Goal: a volume per atom of 14.11 Å³ (within 0.03 Å³) for ZnCoPdPt (Pmm2), to be reached by adjusting the biaxial strain in the (100) plane. All runs used SevenNet-l3i5 in SevenNet. Settings available for the runs: -2, -1, 0, +1 and +2 %. Nothing in between could be run.

Run 1 was made at 0 % and gave 14.27 Å³.

So far the result was too high. It is known that stretching a crystal usually gives it more volume. On that basis -1 % was chosen next. It gave 14.11 Å³. That met the target within the tolerance. The search was closed after two runs.